**Adjusting the density of Ba2ZrTiO6 (P4/mmm) by pressure**

Using LDA in VASP, we look for the pressure at which Ba2ZrTiO6 (P4/mmm) reaches a density of 6.615 g/cm³, allowing a deviation of 0.020 g/cm³. We cannot choose the setting freely, because runs are possible only at 0, 4, 8 and 16 GPa.

Our first run is at 16 GPa. It gives 6.850 g/cm³.

Our current result is too high. We know from physics that pressure raises the density. This points to 8 GPa as the next setting, and the calculation gives 6.619 g/cm³. This agrees with the target within the tolerance, which concludes the search.